To find the strain along [001] under uniaxial stress that brings the volume per atom of Y6ScInN8 (C2/m) to 14.295 Å³ within 0.009 Å³, runs with PET-OMat-S in UPET are made at several settings. Runs could be performed at 0, +0.75, +1.5 and +2.25 % and at no other settings.

To begin with, a run at 0 % gives 14.112 Å³. Here the value was too low, and stretching a crystal usually gives it more volume. The next setting chosen on that basis was +1.5 %, giving 14.231 Å³.

By a linear estimate from the last two runs, the target lies at about +2.31 %. At +2.25 %, the nearest setting available, the value is 14.293 Å³. Since this is within the tolerance of the target value, the search was complete after three runs.